### Screening antimony-doped crystals by change in volume per atom

To find which of 11 antimony-doped crystals has a change in volume per atom of 1.096 %, within 0.100 %, we run PBEsol calculations in VASP on one candidate at a time. We start from the distance to the site's neighbours values of the candidates, which come from earlier calculations:

| candidate | crystal structure | defect | mean distance to neighbours (Å) |
|---|---|---|---|
| CaCuO2 | P4/mmm | Sb-doped, cell of 32 atoms | 2.4938 |
| PdSe2 | Pa-3 | Sb-doped, cell of 24 atoms | 2.6284 |
| Cd4TeSeS2 | Pmm2 | Sb-doped, cell of 32 atoms | 2.7389 |
| Si7Ge | R3 | Sb-doped, cell of 32 atoms | 2.6083 |
| SiGe3Sn2 | P3m1 | Sb-doped, cell of 24 atoms | 2.6529 |
| K2PdCl4 | P4/mmm | Sb-doped, cell of 28 atoms | 2.6325 |
| Cd8SeS7 | Cmmm | Sb-doped, cell of 32 atoms | 2.8553 |
| Mg4TeS3 | P3m1 | Sb-doped, cell of 32 atoms | 2.7285 |
| CoSi2 | fluorite | Sb-doped, cell of 24 atoms | 2.3995 |
| Si2Sn | Pm | Sb-doped, cell of 24 atoms | 2.6830 |
| LiFeP | P4/nmm | Sb-doped, cell of 24 atoms | 2.4654 |

Earlier results for antimony-doped crystals show that those with a larger distance to the site's neighbours mostly have a smaller change in volume per atom. We use this to guide the choice.

1. Starting with Sb-doped Si7Ge, we get a change in volume per atom of 1.294 %.
2. This lies above the target. A crystal with a larger distance to the site's neighbours comes next, namely Sb-doped PdSe2 (2.6284 Å), and the result is 1.075 %.

This crystal meets the target within the tolerance, and the search ends after two runs.